## Selecting from crystals that contain silicon by minimum direct gap

Calculations with GLLB-SC in GPAW were made, one candidate at a time, to find which of 10 crystals that contain silicon reached a minimum direct gap of 2.1 eV, within 0.3 eV. The crystal structures had been relaxed with r2SCAN before these calculations were made.

The search made use of the mean atomic mass, known for every candidate, as listed in the following table.

| candidate | structure | mean atomic mass (u) |
|---|---|---|
| Si5Ge7N16 | P1 | 31.2 |
| Si2Ge | P3m1 | 42.9 |
| HfSiC2 | P6_3mc | 57.6 |
| CsRbSiI5Br | Imm2 | 106.8 |
| SiGeSn2Se4S4 | C2 | 65.2 |
| MgSiN2 | Pna2_1 | 20.1 |
| SiO2 | C2/c | 20.0 |
| Y2SiGeO7 | Cm | 35.5 |
| Si7C | I-42m | 26.1 |
| Si2Ge3Sn | I-4m2 | 65.5 |

In selecting candidates, I relied on the trend found earlier for crystals that contain silicon: those with a higher mean atomic mass mostly showed a smaller minimum direct gap.

For the first candidate, Si5Ge7N16, the calculation gave a minimum direct gap of 5.2 eV. This was too high, so a crystal with a higher mean atomic mass was tried next: HfSiC2, with a mean atomic mass of 57.6 u. It gave 2.2 eV. This crystal met the target within the tolerance, which concluded the search after two runs.